The target is a uniaxial stress of 1.992 GPa for BaLi2Ta2O7 (I4/mmm), within 0.400 GPa, and the variable to adjust is the strain along [110] under uniaxial stress. Each run was a calculation with PET-OMat-S in UPET 0.3.1. The calculations were limited to the settings -1.5, -0.75, +0.75 and +1.5 %. Any answer therefore refers to one of these values rather than to a point in between.

At +1.5 %, the first calculation gives 3.465 GPa. It is known that more stretching needs more tensile stress. As the result up to this point was too high, this pointed towards +0.75 %, which gave 1.752 GPa.

The run at +0.75 % gives 1.752 GPa, close enough to 1.992 GPa, and the search stopped here after two runs. Interpolation between the runs places exactly 1.992 GPa at about +0.855 %.